## Candidates among crystals of space group C2/m that contain selenium for a set shear modulus

Among 8 crystals of space group C2/m that contain selenium, we look for one with a shear modulus of 27.29 GPa ± 0.60 GPa. Candidates are calculated one by one with PBEsol in VASP 6.6.1.

Each candidate's formation energy is already available from earlier calculations, as shown here.

| candidate | formation energy (eV/atom) |
|---|---|
| Ba2Bi2Se3O2 | -1.539 |
| BiTeSe | -0.208 |
| Sr2PtSeO6 | -1.650 |
| Sb4Te3Se3 | -0.185 |
| GeSn2Se4 | -0.314 |
| NaLiY2Se4 | -1.710 |
| Sb4Te5Se | -0.149 |
| Pb2SeS | -0.541 |

Among crystals of space group C2/m that contain selenium, a higher formation energy has mostly gone with a lower shear modulus in earlier results, and the search uses this. We begin with BiTeSe. Its shear modulus comes out as 13.34 GPa. Since the value falls short of the target, we pick NaLiY2Se4, with a lower formation energy of -1.710 eV/atom. Its result is 27.25 GPa. This crystal is the match, and the search concludes.